### How the biaxial strain in the (0001) plane can be chosen to give Na2HCl (R-3m) a set minimum direct gap

The question for Na2HCl (R-3m) is this: at which biaxial strain in the (0001) plane does its minimum direct gap come to 4.444 eV, within 0.009 eV? Calculations with revTPSS in VASP will tell us. The calculations, however, can be carried out only at 0, +1, +2 and +3 %, so any answer has to come from among these settings.

Starting at 0 %, we obtain 4.618 eV. A value that is too high at an end of the range tells us which way to go, since settings exist on one side only. The next step is +2 %, and this run gives 4.504 eV. Fitting a straight line to the last two points, we expect the target at about +3.1 %, so the next run is at +3 %, the nearest available setting. It yields 4.445 eV. This meets the target of 4.444 eV within the tolerance, which brings the search to an end.